For Be4TeO7 (F-43m), the biaxial strain in the (111) plane was varied to bring the mean nearest-neighbour distance to 1.6630 Å, within 0.0008 Å. Each run was a PET-OMAD-S calculation in UPET 0.3.1. Calculations could be done only for the settings -1.5, -1, -0.5 and 0 %, and no values between or beyond these were available.

I started at -1.5 %, which gave 1.6466 Å. At this point the value was too low. From physics, stretching a crystal usually moves its atoms apart. Following this, -1 % was run next and gave 1.6522 Å.

A linear estimate from the last two runs put the target at about -0.04 %. The closest setting available was 0 %, and the run there gave 1.6626 Å. This met the target of 1.6630 Å within the tolerance, so the search was complete.